**A hunt through films that contain oxygen for a given electron affinity**

Which of 13 films that contain oxygen has an electron affinity of 4.43 eV, within 0.10 eV? We calculate the electron affinity for one candidate at a time, with PBE in CP2K 2026.2. The crystal structures were relaxed beforehand with a different method, LDA. Earlier calculations supply one number per candidate: its band gap. The table gives these numbers.

| candidate | crystal structure | film | band gap (eV) |
|---|---|---|---|
| Al2CO(11-20) | P-6m2 | 6.9 Å | 2.70 |
| ZrHfO4(100) | Pmmn | 7.1 Å | 3.51 |
| MgZn2O3(11-20) | P3m1 | 8.0 Å | 1.76 |
| MgSnO3(0001) | R-3 | 13.9 Å | 3.18 |
| RbScO2(11-20) | R-3m | 9.6 Å | 2.41 |
| TiO2(001) | I4_1/amd | 7.1 Å | 1.62 |
| AgTcO4(001) | I4_1/a | 8.3 Å | 1.11 |
| MgZnO2(010) | Cm | 6.5 Å | 2.17 |
| ZrSiO4(110) | I4_1/amd | 4.6 Å | 4.04 |
| NaNbO3(11-20) | R3c | 10.8 Å | 2.64 |
| NaCNO(11-20) | R3m | 5.2 Å | 4.47 |
| LiNbO3(11-20) | R3c | 7.6 Å | 2.70 |
| Ta2O5(010) | Cmmm | 13.0 Å | 1.06 |

The choice follows a trend seen in earlier results for films that contain oxygen. In these crystals, the electron affinity mostly falls as the band gap rises. A larger band gap usually means a smaller electron affinity. We start with MgZn2O3(11-20). The result is 3.83 eV. Too low. Ta2O5(010) has a smaller band gap, namely 1.06 eV, so it comes next. It gives 4.46 eV. That matches the target of 4.43 eV. The search ends here, after two runs.